### Searching crystals of two elements for a given maximum zone-centre phonon frequency without LO shift

Which of 11 crystals of two elements has a maximum zone-centre phonon frequency without LO shift of 206.1 cm⁻¹, within 10.0 cm⁻¹? We calculate the maximum zone-centre phonon frequency without LO shift with PBEsol in VASP 6.6.1, one candidate at a time.

Earlier calculations give the mean nearest-neighbour distance of each candidate, as the following table lists.

```
candidate         mean nearest-neighbour distance (Å)
LiBr (rock salt)                               2.7049
Si3Sn5 (P-43m)                                 2.6382
SrO (NiAs type)                                2.5561
AuHg (NiAs type)                               2.7840
ThAu2 (P6/mmm)                                 2.8986
IrW (Pmma)                                     2.7140
Ga2O3 (C2/m)                                   1.8677
BaAu2 (P6/mmm)                                 2.9985
TiW (CsCl type)                                2.7195
TlBr (CsCl type)                               3.3900
AlMo (Cmmm)                                    2.6773
```

The choice of the next candidate follows a trend seen in earlier results for crystals of two elements: a larger mean nearest-neighbour distance mostly comes with a lower maximum zone-centre phonon frequency without LO shift.

We begin with Ga2O3, which gives 732.6 cm⁻¹.

This result is too high, so we turn to a crystal with a larger mean nearest-neighbour distance: ThAu2, whose mean nearest-neighbour distance is 2.8986 Å. It gives 146.1 cm⁻¹.

A straight line through the last two results puts the target at a mean nearest-neighbour distance of about 2.7931 Å. Among the remaining candidates, AuHg comes nearest (2.7840 Å), and it gives 170.1 cm⁻¹.

Drawing a straight line through the two latest results, we expect the target at a mean nearest-neighbour distance of roughly 2.6121 Å. Si3Sn5, with 2.6382 Å, lies nearest among the rest. It yields 325.7 cm⁻¹.

From a linear estimate through the last two points, the target requires a mean nearest-neighbour distance near 2.7503 Å. The nearest remaining candidate is TiW, at 2.7195 Å, which gives 246.6 cm⁻¹.

This search does not reach its target of 206.1 cm⁻¹. After five runs, the results and the guiding rule confine the mean nearest-neighbour distance of the wanted crystal to values between 2.7195 Å and 2.7840 Å, a range that no untried candidate occupies. The value nearest to it is 170.1 cm⁻¹, obtained for AuHg.